This search covers 11 crystals that contain tantalum. The target density of states near the Fermi level is 0.314 states/eV per atom, with a tolerance of 0.030 states/eV per atom. One candidate at a time is calculated with LDA, using FLEUR. All structures had already been relaxed with PBEsol. This is a different method from the one used for the values. For every candidate, the mean atomic mass is known beforehand. The following table gives it.

```
candidate,structure,mean atomic mass (u)
TaGe,zinc blende,127
TaMo,P4/nmm,138
Ta3Ge,Cu3Au type,154
TaW4C5,P-6m2,98
Ta2MnFe,P4/mmm,118
ScTaH2,Pmmm,57
Sc2Ta2Al3,P6/mmm,76
Ta2VN3,P-6m2,76
TiTa2N3,P-6m2,75
TiTaW2,P4/mmm,149
Ti2TaC3,P-3m1,52
```

Earlier results for crystals that contain tantalum help here. In them, mean atomic mass and density of states near the Fermi level mostly increase together. The choice of candidate follows from this.

We start with Sc2Ta2Al3. The calculation gives 0.591 states/eV per atom. The result is too high. The search moves to a lower mean atomic mass. The next candidate is Ti2TaC3, at 52 u. It yields 0.261 states/eV per atom. A linear estimate suggests a mean atomic mass of about 56 u. No remaining candidate is closer to this than ScTaH2, at 57 u. The calculation gives 0.401 states/eV per atom. The search ends here without a match. The results so far, together with the rule that guided the search, place the wanted mean atomic mass between 52 u and 57 u. None of the untried candidates has a mean atomic mass in that range. The closest result was that of Ti2TaC3, at 0.261 states/eV per atom.